# Exercise: a search through point defects in crystals that contain carbon for a chosen substitution energy

Which of 8 point defects in crystals that contain carbon has a substitution energy of 1.078 eV, within 0.100 eV? We calculate the substitution energy with PBEsol in the unnamed plane-wave code, one candidate at a time.

We start from the change in volume per atom of each candidate, which earlier calculations provide. The values are collected below.

| candidate | crystal structure | defect | change in volume (%) |
|---|---|---|---|
| Zr2CN | R-3m | B-doped, cell of 32 atoms | 0.73 |
| TiTaNb2C4 | P2/m | Sc-doped, cell of 32 atoms | 0.39 |
| Si2Ge2SnC | Cm | Ga-doped, cell of 36 atoms | -1.55 |
| Ta4NbC4 | I4/m | B-doped, cell of 36 atoms | 0.54 |
| Ti3VAl2C2 | P3m1 | Mn-doped, cell of 32 atoms | -1.64 |
| MoSi3C4 | P3m1 | Sb-doped, cell of 32 atoms | 2.52 |
| ZrNb3C4 | R-3m | Ti-doped, cell of 32 atoms | -1.32 |
| Si4GeSn2C5 | Cm | Sb-doped, cell of 36 atoms | 2.78 |

Earlier results tell us something useful here: among point defects in crystals that contain carbon, the substitution energy is mostly higher when the change in volume per atom is larger. The choice of candidates follows this trend. First we calculate B-doped Ta4NbC4 and obtain 0.313 eV. Since we are below the target, we move to a larger change in volume per atom and try B-doped Zr2CN, with a change in volume per atom of 0.73 %. This gives 1.041 eV. This is within the tolerance, so this crystal is the one we were looking for.